We want the pressure that brings the density of TiTaNb2N4 (P4/mmm) to 9.593 g/cm³, with a tolerance of 0.008 g/cm³. To find it, we run calculations with PBEsol in VASP 6.6.1 at several settings. Only the settings 0, 1.5, 3, 4.5 and 6 GPa are open to us, so we work with these.

The first run, at 6 GPa, gives 9.714 g/cm³. The value so far is too high. Since pressure raises the density, the next setting should be 4.5 GPa. It gives 9.673 g/cm³.

Using a linear estimate through the last two points gives about 1.6 GPa. The nearest setting is 1.5 GPa, and there the value is 9.589 g/cm³. The result falls within the tolerance, so the search is finished after three runs.